**The share of Ru replaced by Ir at which Ru3WO8 (P2/m) reaches a chosen density**

This section determines the share of Ru replaced by Ir for which Ru3WO8 (P2/m) attains a density of 11.12 g/cm³, to within 0.20 g/cm³, using PBE calculations in VASP. The calculations are possible at the settings 0, 33.3, 66.7 and 100 % and at no others.

The initial run is made at 66.7 % and gives 9.95 g/cm³.
With the value below the target and only one run available, it is not clear in which direction to proceed, so the setting is tried at 100 % as well. This gives 11.01 g/cm³.
The value now agrees with the target of 11.12 g/cm³ within the tolerance, and the search is complete after two runs.